## Search among crystals that contain arsenic for a target elastic constant C11

To identify which of 14 crystals that contain arsenic had an elastic constant C11 of 121 GPa within 3 GPa, the candidates were calculated individually with r2SCAN in the unnamed code. The table below gives the volume per atom of every candidate, as known from previous calculations.

```
candidate,structure,volume per atom (Å³)
AlGa2In3As6,P3m1,25.61
IrAs3,Im-3,19.29
YSc2InAs4,I4/mmm,22.48
Ga2InAs2N,P3m1,20.55
Li5ZrAs2N,P4/mmm,15.24
In3BAs2P2,R3m,23.50
AlGa2AsP2,P3m1,21.16
Y3Sc2InAs6,P3m1,23.02
CsBa2AsBr2,P-6m2,41.43
AlGaInAs3,P6_3mc,24.65
Ga3BiAs2,I-4m2,25.61
Ga2InAs2P,P3m1,23.75
In2CuAsSe2,I-4m2,25.89
AlIn3As3N,P3m1,23.58
```

In earlier results for crystals that contain arsenic, crystals whose volume per atom was larger mostly had a lower elastic constant C11. Candidates were chosen with this in mind. For CsBa2AsBr2, the first candidate, the calculated elastic constant C11 was 37 GPa. As the value fell short of the target, the next candidate was AlGa2In3As6, whose volume per atom was smaller at 25.61 Å³. The result was 113 GPa. A straight line through the last two results put the target at a volume per atom of about 23.94 Å³. Of the candidates left, Ga2InAs2P came nearest, at 23.75 Å³, and it gave 128 GPa. A linear estimate based on the last two results gave a volume per atom of about 24.62 Å³. The candidate AlGaInAs3, with 24.65 Å³, was closest and resulted in 121 GPa. This crystal satisfied the requirement of 121 GPa, and the search closed after four runs.